## Screening crystals of two elements for a target density

This search looks among 13 crystals of two elements for one with a density of 8.50 g/cm³, within 0.30 g/cm³. Candidates are calculated one by one with BLYP in GPAW.

For each candidate, the known mean atomic mass is shown in the table.

| candidate | mean atomic mass (u) |
|---|---|
| TiSe (CsCl type) | 63 |
| CuO (P4/mmm) | 40 |
| NiO (rock salt) | 37 |
| MnPd (P4/mmm) | 81 |
| NbW (rock salt) | 138 |
| TaC (rock salt) | 96 |
| YSb (rock salt) | 105 |
| ScF3 (ReO3 type) | 25 |
| NbC (rock salt) | 52 |
| GaP (wurtzite) | 50 |
| SnSb (R-3m) | 120 |
| SnO2 (rutile) | 50 |
| GaAs (Pmm2) | 72 |

Among crystals of two elements, a higher mean atomic mass mostly goes with a higher density. This follows from earlier results and guides the search.

1. The first candidate is ScF3. Its density comes out at 2.55 g/cm³.
2. This is too low, so the next candidate has a higher mean atomic mass: TaC, with 96 u. It gives 13.91 g/cm³.
3. The last two results, on a straight line, put the target near 62 u in mean atomic mass. The nearest remaining candidate, TiSe (63 u), gives 6.02 g/cm³.
4. A linear estimate from the last two results gives a mean atomic mass of about 73 u. The closest remaining candidate is GaAs, at 72 u. It gives 5.38 g/cm³.
5. For GaAs, the value moved away from the target. The rule of thumb fails here, and the mean atomic mass alone does not decide the result. The search continues. Since the value is too low, we move to a higher mean atomic mass. The candidate is MnPd (81 u), which gives 8.50 g/cm³.

MnPd gives 8.50 g/cm³ and meets the target. The search took five runs.